Using PBE in VASP, we searched for the pressure at which the mean nearest-neighbour distance of YSc2N3 (Immm) equalled 2.269 Å within 0.002 Å. Only 0, 2, 4, 6 and 8 GPa were open to calculation, so the answer had to be chosen from among these values.

The first run, at 0 GPa, gave 2.280 Å. Given a value that was too high, and given that pressure usually brings the atoms closer together, the search moved to 4 GPa. The calculation returned 2.264 Å. Treating the last two results as lying on a straight line gave an estimate of about 2.7 GPa, so the next run was made at 2 GPa, yielding 2.272 Å. We found that the target of 2.269 Å fell between the results for 2 GPa and 4 GPa, which were adjacent settings. Neither was within the tolerance. The best available setting was therefore 2 GPa, with 2.272 Å, and a straight line between the two results suggested about 2.7 GPa.